### Search over pressure for a target mean nearest-neighbour distance in Mg2Ni (P6_222)

At which pressure does the mean nearest-neighbour distance of Mg2Ni (P6_222) come to 2.4804 Å, within 0.0080 Å? Calculations with PBE in VASP are used to answer this. The available settings were limited to 0, 5, 10, 15 and 20 GPa.

The first run, at 0 GPa, gives 2.6447 Å. With the value too high, the choice of the next setting follows from the fact that pressure usually brings the atoms closer together. It is 10 GPa, with a result of 2.5475 Å. A straight line through the last two runs reaches the target at about 16.9 GPa. The nearest available setting is 15 GPa, which gives 2.5122 Å. The last two runs, joined by a straight line, point to about 19.5 GPa. The run is made at 20 GPa, the nearest available setting, with a result of 2.4811 Å. Here the target of 2.4804 Å is met within the tolerance, after four runs in total.

Below, the runs are collected in the order in which they were performed.

| pressure (GPa) | mean nearest-neighbour distance (Å) |
|---|---|
| 0 | 2.6447 |
| 10 | 2.5475 |
| 15 | 2.5122 |
| 20 | 2.4811 |